This part of the report searches for the strain along [0001] under uniaxial stress that gives Al2In3BN6 (P31m) a volume per atom of 12.042 Å³, within 0.004 Å³, based on calculations with PET-MAD-S 1.6 in UPET. Only the settings -0.5, 0, +0.5 and +1 % were available for the runs.

The first run, at 0 %, gives 11.983 Å³. It is known that stretching a crystal usually gives it more volume. As the current value was too low, this pointed towards +1 %, and that run returned 12.040 Å³. This is close enough to the target of 12.042 Å³, so the search ended after two runs.